The aim was a mean nearest-neighbour distance of 2.0815 Å for NbVN2 (P-6), with a tolerance of 0.0030 Å, reached by varying the biaxial strain in the (0001) plane. All runs were done in the unnamed code at the PBEsol level. Runs were available for -3, -1.5, 0, +1.5 and +3 %, and only for these.

The run at +1.5 % came first and yielded 2.1245 Å. The result up to this point was too high, and stretching a crystal usually moves its atoms apart. The search accordingly moved to -1.5 %, where the value was 2.0939 Å.

From the last two runs, a linear estimate placed the target near -2.7 %. Since -3 % was the closest available setting, it was used, giving 2.0800 Å. This lay close enough to 2.0815 Å, and the search was ended after three runs.